To see where the mean nearest-neighbour distance of Cd3Hg2Se2S3 (R3m) comes to 2.587 Å within 0.001 Å, I varied the biaxial strain in the (0001) plane and calculated each case with PBE in the unnamed plane-wave code. I can't choose the setting freely. The runs can be done at -1.5, -1, -0.5 and 0 % and at no other values.

I began with 0 %, which gave 2.599 Å. The value so far was too high. Since stretching a crystal usually moves its atoms apart, I knew which side to go to, and the next run at −1 % gave 2.591 Å. Following a straight line through the last two results, I expected the target near −1.50 %. So I tried −1.5 %, the nearest setting, and got 2.587 Å. Close enough to the target, so I stopped here.